Aim of these runs: find the share of Te replaced by S at which the maximum atomic spin moment of CrSiTe3 (single layer) comes to 3.253 μB within 0.010 μB. Method: LDA, program: CP2K. Structure relaxation was done earlier, with PBE. I can only run the calculations at 0, 16.7, 66.7, 83.3 and 100 %.

Starting point: 66.7 %, giving 3.357 μB. That is too high, and one run does not tell me which way to move, so I try 100 % next. It gives 3.257 μB. This is close enough to 3.253 μB, and the search ends.